Task: which of 11 crystals that contain tin has a band gap of 1.05 eV, within 0.07 eV? We calculate the band gap with PBEsol+D3 in GPAW, one candidate at a time. We did not relax the structures with the same method. The relaxation was done before, with PBEsol.

The mean atomic mass of each candidate is already known. It is listed below.

```json
[
  {"candidate": "Cu3Sn (P-6m2)", "mean atomic mass (u)": 77.3},
  {"candidate": "SiSnSe4 (C2)", "mean atomic mass (u)": 77.1},
  {"candidate": "SnO2 (I4_1/amd)", "mean atomic mass (u)": 50.2},
  {"candidate": "GeSnO4 (Pmma)", "mean atomic mass (u)": 42.6},
  {"candidate": "CuAuSn2 (P-3m1)", "mean atomic mass (u)": 124.5},
  {"candidate": "AlCu6Sn (Pmm2)", "mean atomic mass (u)": 65.9},
  {"candidate": "Cd4SiSnO8 (P2/m)", "mean atomic mass (u)": 51.7},
  {"candidate": "GeSnO4 (I-4m2)", "mean atomic mass (u)": 42.6},
  {"candidate": "Si2GeSnO8 (Cmm2)", "mean atomic mass (u)": 31.3},
  {"candidate": "Si3SnSe4S4 (P1)", "mean atomic mass (u)": 53.9},
  {"candidate": "ZnHgSnTe3 (Imm2)", "mean atomic mass (u)": 127.9}
]
```

This rule holds for crystals that contain tin in earlier results: if the mean atomic mass is higher, the band gap is mostly smaller. It guides the search.

For CuAuSn2, the first candidate, the band gap is 0.00 eV.

This is too low. So we pick a crystal with a lower mean atomic mass: Cu3Sn, with 77.3 u. It gives 0.00 eV.

The value is below the target. So the next crystal should have a lower mean atomic mass. GeSnO4 (Pmma) has 42.6 u, and it gives 1.07 eV.

The search ends here, after three runs. This is the crystal we looked for.